**Among films that contain calcium, a crystal with the wanted work function**

One candidate at a time, PBE calculations in VASP 6.6.1 give the work function of 9 films that contain calcium, with the aim of reaching 4.2 eV within 0.1 eV. Earlier calculations provide the mean nearest-neighbour distance for every candidate, as listed in the table.

| candidate | crystal structure | film | mean nearest-neighbour distance (Å) |
|---|---|---|---|
| CaMg(11-20) | R-3m | 11.1 Å | 3.37 |
| Ca2MgPdPt(100) | Imm2 | 4.3 Å | 2.70 |
| Ca2LaY(0001) | – | 9 Å, Ca at the surface | 3.55 |
| Ca2Li(110) | – | 7 Å, Ca at the surface | 2.98 |
| CaCo2As2(101) | I4/mmm | 11.2 Å | 2.42 |
| CaLiMg2(110) | P4/mmm | 7.7 Å | 3.04 |
| CaB6(110) | Pm-3m | 8.8 Å | 1.85 |
| CaPd2As2(100) | I4/mmm | 4.4 Å | 2.55 |
| CaFe2AsP(101) | – | 7 Å, As at the surface | 2.36 |

Since earlier results for films that contain calcium show that those with a larger mean nearest-neighbour distance mostly have a smaller work function, the mean nearest-neighbour distance of each candidate offered a guide to where its work function would lie.

For the first candidate, CaMg(11-20), the calculated work function is 2.7 eV.

This is below the target, and CaFe2AsP(101) is chosen next for its smaller mean nearest-neighbour distance of 2.36 Å. It yields 4.6 eV.

The last two results, joined by a straight line, point to a mean nearest-neighbour distance of about 2.57 Å. Running CaPd2As2(100) (2.55 Å), the nearest remaining, gives 4.2 eV.

The search ends here, as this crystal is the one that was looked for.